### Tuning the maximum zone-centre phonon frequency without LO shift of Mg4SiSnO8 (F-43m) through the biaxial strain in the (001) plane

This search concerns Mg4SiSnO8 (F-43m). We want its maximum zone-centre phonon frequency without LO shift to come to 741.4 cm⁻¹, within 2.0 cm⁻¹, by choosing the biaxial strain in the (001) plane. Each setting is calculated with PBE in VASP. Settings in between cannot be run. The allowed settings are -1.5, 0, +1.5 and +3 %.

We start at 0 %. The result is 757.3 cm⁻¹. The value is too high. To find the direction, we try −1.5 %. This gives 772.2 cm⁻¹. A straight line through the last two runs reaches the target at about +1.6 %. The nearest available setting is +1.5 %. It gives 741.9 cm⁻¹. The value lies within the tolerance. We stop after three runs.